# Going through crystals that contain indium for one with the wanted minimum direct gap

Looking for a minimum direct gap of 1.2 eV within 0.1 eV among 13 crystals that contain indium, calculating one candidate at a time with PBEsol+D3(BJ) in SIESTA. The structures used here were relaxed with r2SCAN first. Known mean atomic mass values for the candidates:

```
candidate    structure  mean atomic mass (u)
GaInP2            P3m1                  61.6
InAlN2           P-6m2                  42.5
Al3Ga3In2N8         Pm                  39.5
AlIn2BN4            Cm                  40.4
AlIn2Sb3         I-4m2                 103.7
AlIn2BP4            Cm                  48.9
AlIn3N4             Pm                  53.4
AlGaIn4N6           P3                  53.3
NaInTe2         I4/mcm                  98.3
AlGaIn6N8         P3m1                  56.1
ZnAlInO4          Imma                  38.7
GaInS3             R3c                  56.1
Al2InSb3          Imm2                  89.0
```

The choice is guided by earlier results for crystals that contain indium, where a higher mean atomic mass mostly came with a smaller minimum direct gap.

The first run is AlIn2BN4, giving 0.8 eV. Too low, so we chose ZnAlInO4, with a lower mean atomic mass of 38.7 u. It gives 2.2 eV. Since the value exceeds the target, the next candidate is Al3Ga3In2N8, whose mean atomic mass is higher at 39.5 u. Its result is 1.2 eV. This is the crystal we were looking for, found after three runs.